Pressure as a means to set the band gap of RuO4 (C2/c)

The aim here is to find the pressure that gives RuO4 (C2/c) a band gap of 3.555 eV, within 0.020 eV. All runs use HSE06@PBE, in GPAW. These calculations start from structures relaxed with r2SCAN+D3(BJ). The calculations cover only the settings 0, 2, 4 and 6 GPa.

The search starts at 0 GPa. This gives 3.700 eV. Too high a result at the end of the range leaves only one direction open. The first run gave such a result. The next run therefore uses 4 GPa. It yields 3.432 eV. A straight line through the last two runs reaches the target at about 2.2 GPa. The nearest setting available is 2 GPa. It gives 3.543 eV. That is within the tolerance, so no further run is needed.

For reference, the runs are listed below in the order in which they were made.

```
pressure (GPa)  band gap (eV)
0                       3.700
4                       3.432
2                       3.543
```